### Finding a crystal with a set change in volume per atom among bismuth-doped crystals that contain sulfur

I search 9 bismuth-doped crystals that contain sulfur for a change in volume per atom of 0.63 % ± 0.10 %, calculating one candidate after another with PBE+D3(BJ) in the unnamed plane-wave code.

The table below lists the distance to the site's neighbours of every candidate, taken from earlier calculations.

```
candidate   crystal structure                                                                defect  mean distance to neighbours (Å)
WMo3Se3S5                  Pm                                            Bi-doped, cell of 24 atoms                            2.873
TiSnS4                   P2/m                                            Bi-doped, cell of 24 atoms                            2.723
NbSn2Se2S4               P3m1                                            Bi-doped, cell of 36 atoms                            3.046
SnSeS                    P3m1  Bi-doped, −1.2% biaxial strain in the (0001) plane, cell of 27 atoms                            3.023
In4Se3S                  P3m1                                            Bi-doped, cell of 32 atoms                            2.919
WSeS                     P3m1                                            Bi-doped, cell of 36 atoms                            2.899
TiSn2Se3S3               P3m1                                            Bi-doped, cell of 36 atoms                            2.751
TaMoTeS3                 P3m1                                            Bi-doped, cell of 24 atoms                            2.694
In4TeSeS2                P3m1                                            Bi-doped, cell of 32 atoms                            2.890
```

For bismuth-doped crystals that contain sulfur, earlier results show distance to the site's neighbours and change in volume per atom mostly moving in opposite directions: a larger distance to the site's neighbours usually means a smaller change in volume per atom. I pick candidates accordingly.

First, Bi-doped WSeS: 1.26 %.

The result is above the target. Next is Bi-doped In4Se3S, whose distance to the site's neighbours is larger at 2.919 Å. It gives 1.26 %.

Too high. I pick Bi-doped SnSeS, with a larger distance to the site's neighbours of 3.023 Å, and get 0.58 %.

This crystal fits the requirement. Search complete.